# Finding a crystal with a target density among crystals of three elements

Among 11 crystals of three elements, find one with a density of 4.994 g/cm³ (tolerance 0.100 g/cm³). Calculations: PBE in VASP, one candidate per run.

Known mean atomic mass of each candidate:

| candidate | structure | mean atomic mass (u) |
|---|---|---|
| Al3B2N5 | I4/mmm | 17.26 |
| Ga2PdS2 | R-3m | 62.00 |
| K3RuW | P4mm | 80.44 |
| TaW2Ge3 | P-4m2 | 127.75 |
| Hf2SeS3 | P-4m2 | 88.69 |
| ZnSn2N2 | P6/mmm | 66.16 |
| TiGaSe3 | P4/mmm | 70.90 |
| Sc2GeSe | P4/mmm | 60.38 |
| YAl2N3 | R-3m | 30.82 |
| NaHfO | P6_3/mmc | 72.49 |
| MgSn2O3 | P-4m2 | 51.62 |

Earlier results for crystals of three elements show that a higher mean atomic mass mostly goes with a higher density, which guides the choice here. I started with ZnSn2N2. Its density comes out as 6.351 g/cm³. Since the value is too high, the next candidate is MgSn2O3, whose mean atomic mass is lower (51.62 u). Result: 5.036 g/cm³. That is the one, so no further candidates need to be checked.